Which of 13 crystals of space group P3m1 that contain nitrogen has a minimum direct gap of 1.20 eV, within 0.10 eV? Candidates are calculated one at a time with rSCAN in VASP 6.6.1. Values of the volume per atom from earlier calculations are available for the candidates and are summarised below.

```
candidate,volume per atom (Å³)
GaIn2N3,14.193
ScGaInN3,11.136
Ga3InN4,12.415
GaAlN2,10.870
AlBN2,8.177
Ga3AsN4,12.484
ScAlInN3,10.755
InAlN2,12.896
YScInN3,12.852
Sc3Al2BN6,11.724
HgSiPN,17.253
ScAl2InN4,12.642
ScIn2N3,15.158
```

The choice was guided by earlier results for crystals of space group P3m1 that contain nitrogen, in which a larger volume per atom mostly comes with a smaller minimum direct gap. For the first candidate, Sc3Al2BN6, the result is 3.04 eV. Too high a value calls for a larger volume per atom. The next candidate, GaIn2N3 with 14.193 Å³, gives 0.27 eV. A straight line through the last two results puts the target at a volume per atom of about 13.364 Å³. Of the candidates left, InAlN2 comes nearest, with 12.896 Å³, and it gives 1.41 eV. Based on the results and the rule used to guide the search, the crystal sought should have a volume per atom between 12.896 Å³ and 14.193 Å³. None of the remaining candidates falls within these limits, so the search was stopped. The nearest value came from InAlN2 (1.41 eV).